This search looks through 16 crystals that contain lutetium for a density of 7.0 g/cm³, within 0.2 g/cm³. I ran r2SCAN calculations in the unnamed code for one candidate after another. Known mean atomic mass of the candidates:

| candidate | structure | mean atomic mass (u) |
|---|---|---|
| LuScGa6N8 | C2/m | 46.9 |
| LuYZr2O7 | Imma | 50.8 |
| Lu2Ge2O5 | P-3m1 | 63.9 |
| LuGaO3 | R3c | 58.5 |
| LuRu3C | Pm-3m | 98.0 |
| Lu2S3 | R-3c | 89.2 |
| LuYGa2O6 | Imm2 | 49.9 |
| LuYAl2O6 | Pmma | 41.4 |
| LuYSc8Ga2N12 | C2/m | 38.8 |
| Lu2Ni3Si5 | Ibam | 66.6 |
| Lu3Si5N9O | Pbcm | 44.9 |
| LuZrN2 | R-3m | 73.6 |
| LuBiO4 | I4_1/a | 74.7 |
| Lu2Ga8Pd | P4/mmm | 92.2 |
| Li2LuInO4 | I-4m2 | 46.0 |
| LuSc2AlO6 | R3 | 38.8 |

Earlier results for crystals that contain lutetium link the two properties: a higher mean atomic mass mostly means a higher density. I pick the candidate accordingly.

Starting candidate: LuZrN2, result 9.7 g/cm³. Since the value exceeds the target, I took LuYAl2O6, whose mean atomic mass is lower at 41.4 u. The result was 6.9 g/cm³. This is the crystal the search was meant to find, and no further candidates need checking.